This search looks among 13 crystals that contain zirconium for one with a c-axis phonon-limited resistivity at 300 K of 29.4 μΩ cm, within 1.0 μΩ cm. Candidates are calculated one by one with PBEsol in the unnamed plane-wave code. Earlier calculations give the Fermi velocity of each candidate. The table lists these values.

| candidate | structure | mean Fermi velocity (×10⁵ m/s) |
|---|---|---|
| ZrHfN2 | R-3m | 8.8 |
| ZrVC | R3m | 3.1 |
| ZrHfC2 | R-3m | 5.8 |
| Zr2CN | P4/mmm | 8.0 |
| LaZrN2 | R-3m | 7.4 |
| Zr2CN | P-3m1 | 4.9 |
| ZrTiC2 | P4/mmm | 4.8 |
| ZrHfSiB | P4/mmm | 6.8 |
| ZrTiN2 | R3m | 4.4 |
| ZrNbSi2 | R-3m | 3.8 |
| ZrTiCN | R3m | 6.7 |
| ZrS | NiAs type | 3.8 |
| Zr2C | R-3m | 3.9 |

For crystals that contain zirconium, earlier results link the Fermi velocity and the c-axis phonon-limited resistivity at 300 K. A higher Fermi velocity mostly means a lower c-axis phonon-limited resistivity at 300 K. The choice of candidates follows this rule.

1. ZrHfSiB is the first candidate. It gives 11.4 μΩ cm.
2. Since the value is too low, we move to a lower Fermi velocity. The candidate is Zr2CN (P-3m1) (4.9 ×10⁵ m/s), which gives 18.6 μΩ cm.
3. The result is below the target. The next choice is ZrNbSi2, with a lower Fermi velocity of 3.8 ×10⁵ m/s. It gives 76.3 μΩ cm.
4. The last two results, on a straight line, put the target near 4.7 ×10⁵ m/s in Fermi velocity. The nearest remaining candidate, ZrTiC2 (4.8 ×10⁵ m/s), gives 20.6 μΩ cm.
5. A straight line through the last two points suggests a Fermi velocity of about 4.6 ×10⁵ m/s. The candidate left that comes nearest is ZrTiN2, with 4.4 ×10⁵ m/s. It gives 29.8 μΩ cm.

This crystal is the one we looked for. The search ends here.